Goal: an entropy at 298 K of 16.3 J/(K·mol of atoms), within 0.9 J/(K·mol of atoms), among 9 crystals of space group P4_2/mnm. Candidates are calculated singly with r2SCAN in VASP.

The table below lists the mean atomic mass of every candidate, known beforehand.

| candidate | mean atomic mass (u) |
|---|---|
| AlAs | 51 |
| CdO | 64 |
| BeO | 13 |
| Ge | 73 |
| MgO | 20 |
| InP | 73 |
| GaN | 42 |
| AlN | 20 |
| GaP | 50 |

The choice of candidate rests on a trend from earlier results for crystals of space group P4_2/mnm. Those with a higher mean atomic mass mostly show a higher entropy at 298 K.

1. For the first candidate, AlN, the result is 10.0 J/(K·mol of atoms).
2. This is too low, so the next candidate has a higher mean atomic mass: GaN, at 42 u. It gives 16.4 J/(K·mol of atoms).

With 16.4 J/(K·mol of atoms), GaN meets the target after two runs.